### Tuning the Fermi velocity of LiAl (Fd-3m) by strain along [001] under uniaxial stress

We look for the strain along [001] under uniaxial stress that brings the Fermi velocity of LiAl (Fd-3m) to 6.012 ×10⁵ m/s, within 0.010 ×10⁵ m/s, calculating each setting with PBE+D3(BJ) in CP2K. Only the settings 0, +1, +2 and +3 % are available, so the search is limited to these values.

First setting: +2 %. Result: 5.901 ×10⁵ m/s. Since the value is too low and one run cannot tell the direction, we also run at 0 %. The result is 5.715 ×10⁵ m/s. Following a straight line through the two latest results, the target should lie near +3.2 %. The run at +3 %, the nearest setting, gives 6.010 ×10⁵ m/s. The value lies within the tolerance of the target, so no further runs are needed.